A series of PET-OMat-S calculations with UPET 0.3.1 was used to identify the strain along [0001] under uniaxial stress at which the uniaxial stress of Hf3CN2 (P-3m1) comes to 3.517 GPa, within 0.700 GPa. Calculations are available only at the following settings: -2, -1, +1 and +2 %.

The first setting, +2 %, gives a value of 6.744 GPa. Because more stretching needs more tensile stress, a value that is too high indicates on which side the target lies. The next run was therefore made at −1 % and yielded −3.534 GPa. A straight line through the last two runs reaches the target at about +1.1 %. The nearest available setting, +1 %, gives 3.386 GPa. This lies within the tolerance of the target value, and the search therefore stops here.

The table below summarizes all runs described above, in chronological order.

```
strain (%),uniaxial stress (GPa)
2,6.744
-1,-3.534
1,3.386
```